## Surface energy among films with (010) faces

We looked for a crystal among 11 films with (010) faces whose surface energy is 2.6 J/m², with a tolerance of 0.1 J/m². Each candidate was calculated in turn with PET-OMat-S+D3(BJ) in UPET. Earlier calculations give us the mean nearest-neighbour distance of each candidate, listed in the following table.

```json
[
  {"candidate": "AlInAsP(010)", "crystal structure": "Pm", "film": "6.1 Å", "mean nearest-neighbour distance (Å)": 2.43},
  {"candidate": "AlGa3S6(010)", "crystal structure": "Cm", "film": "3.7 Å", "mean nearest-neighbour distance (Å)": 2.23},
  {"candidate": "HfSiO4(010)", "crystal structure": "Cmmm", "film": "6.5 Å", "mean nearest-neighbour distance (Å)": 1.83},
  {"candidate": "NbVO5(010)", "crystal structure": "Cm", "film": "9.3 Å", "mean nearest-neighbour distance (Å)": 1.77},
  {"candidate": "ZnCd2Hg3Te3S3(010)", "crystal structure": "Cm", "film": "19.5 Å", "mean nearest-neighbour distance (Å)": 2.53},
  {"candidate": "LiAuTe4(010)", "crystal structure": "P2/c", "film": "13.1 Å", "mean nearest-neighbour distance (Å)": 2.69},
  {"candidate": "BiSbSe3(010)", "crystal structure": "Cc", "film": "14.9 Å", "mean nearest-neighbour distance (Å)": 2.70},
  {"candidate": "GaIn5As6(010)", "crystal structure": "Cm", "film": "19.4 Å", "mean nearest-neighbour distance (Å)": 2.57},
  {"candidate": "Si2GeN4(010)", "crystal structure": "P2_1/m", "film": "6.0 Å", "mean nearest-neighbour distance (Å)": 1.69},
  {"candidate": "Li2ScBiS4(010)", "crystal structure": "C2/m", "film": "5.7 Å", "mean nearest-neighbour distance (Å)": 2.48},
  {"candidate": "Ga6As5P(010)", "crystal structure": "Cm", "film": "11.9 Å", "mean nearest-neighbour distance (Å)": 2.41}
]
```

Previous results for films with (010) faces suggest that the mean nearest-neighbour distance and the surface energy tend to move in opposite directions: a larger mean nearest-neighbour distance mostly means a lower surface energy. We let this guide our choice.

We started with GaIn5As6(010), which gives 0.7 J/m². Since this is too low, the next candidate should have a smaller mean nearest-neighbour distance. We chose Si2GeN4(010) (1.69 Å) and got 2.7 J/m². So this is the crystal we were looking for.